A search was undertaken among 10 crystals that contain barium for a band gap of 2.912 eV, within 0.100 eV. Candidates are treated individually, with PBEsol in SIESTA. The formation energy of each candidate is known from earlier calculations and is listed below.

| candidate | formation energy (eV/atom) |
|---|---|
| BaSn5 (P6/mmm) | -0.40 |
| BaNa4S2Br2 (P4/mmm) | -1.53 |
| BaSrTiNbO6 (Pmmm) | -3.33 |
| BaZr2PbO6 (Pmm2) | -3.05 |
| Ba2RuPbO6 (P4/mmm) | -1.86 |
| Ba2ZnWO6 (Fm-3m) | -2.70 |
| BaSb2 (P2_1/m) | -0.81 |
| Ba2LaTaO6 (Pmm2) | -3.17 |
| BaZnSi (P6_3/mmc) | -0.44 |
| Ba2CaZrHf2O9 (Amm2) | -3.59 |

For crystals that contain barium, a higher formation energy has mostly been accompanied by a smaller band gap in earlier results. This relation is used to direct the search. The first candidate is Ba2CaZrHf2O9, whose band gap comes out as 3.376 eV. The last result is too high, so a crystal with a higher formation energy was taken next: Ba2LaTaO6, with a formation energy of -3.17 eV/atom. It gave 2.962 eV. This crystal is therefore the one sought, and the search is concluded after two runs.